For ZrHfS4 (single layer), we are looking for the share of S replaced by Se that gives a formation energy of -1.49 eV/atom within 0.02 eV/atom. Each run is a PET-MAD-S 1.6+D3(BJ) calculation in UPET. For now, the set of settings we can run is limited to 0, 25, 50, 75 and 100 %.

We started at 50 % and got -1.64 eV/atom. This falls short of the target, and a single run gives no direction, so we added a run at 100 %. The result is -1.48 eV/atom. We are now within the tolerance of the target, so no further runs are needed. In total the search took two runs. Between the runs, the value would hit exactly -1.49 eV/atom at roughly 96.9 %, going by interpolation.